For AlGaO3 (R3c), the biaxial strain in the (10-10) plane is sought at which the density equals 5.372 g/cm³ within a tolerance of 0.010 g/cm³. The calculations are done with PET-OMAD-S in UPET. Only the settings -1.5, -0.75, 0, +0.75 and +1.5 % are available for the runs.

The search begins at 0 %, where the result is 5.273 g/cm³. The current value is too low. It is known that stretching a crystal usually lowers its density, so the search continues with -0.75 %, which yields 5.324 g/cm³.

The straight line through the two most recent results meets the target at roughly -1.46 %. At -1.5 %, the nearest setting available, the result is 5.375 g/cm³. This result is acceptable within the tolerance, which ends the search.